The question is at which strain along [111] under uniaxial stress the Fermi velocity of ZnNiSb (half-Heusler) reaches 8.41 ×10⁵ m/s, within 0.01 ×10⁵ m/s. We answer it with PBEsol calculations in VASP 6.6.1. For this question, the choice is limited to 0, +0.5, +1 and +1.5 %, since those are the only settings at which runs are possible.

A first calculation at 0 % returns 8.61 ×10⁵ m/s. Starting from an extreme setting, the first result was too high. Settings on that side are exhausted by definition, so we move inward to +0.5 %. The result there is 8.55 ×10⁵ m/s. A linear estimate from the last two runs puts the target near +1.67 %. We run at +1.5 %, the closest available setting, and get 8.41 ×10⁵ m/s. This is acceptably close to the target of 8.41 ×10⁵ m/s, so the search is complete.